**Target Debye temperature among crystals with the fcc structure**

To identify which of 13 crystals with the fcc structure has a Debye temperature of 301 K, within 9 K, candidates are calculated singly with SevenNet-0 in SevenNet. The volume per atom of each candidate is known from earlier calculations and is listed below.

```
candidate  volume per atom (Å³)
Pt                        15.75
Pd                        15.47
Ir                        14.58
Au                        18.14
Ag                        18.09
Fe                        10.67
Cu                        11.79
Mn                        10.80
Ru                        13.94
Ni                        10.76
Co                        10.93
Al                        16.46
Rh                        14.26
```

As a guide, earlier data on crystals with the fcc structure show that the Debye temperature is mostly lower for those whose volume per atom is larger.

The calculation for Pt, chosen first, gives a Debye temperature of 204 K.

The value lies below the target, so Ru, whose volume per atom is smaller at 13.94 Å³, is calculated next. It gives 148 K.

The result of Ru did not follow the working rule and moved away from the target. Other factors besides the volume per atom are involved, and further candidates are calculated. Since the value falls short of the target, a crystal with a smaller volume per atom is chosen next. This is Fe, at 10.67 Å³, which gives 365 K.

Linear estimation from the last two results places the target near a volume per atom of 11.63 Å³. The closest remaining candidate is Cu, at 11.79 Å³, which gives 304 K.

At 304 K, the result for Cu meets the target. In total, four runs were made.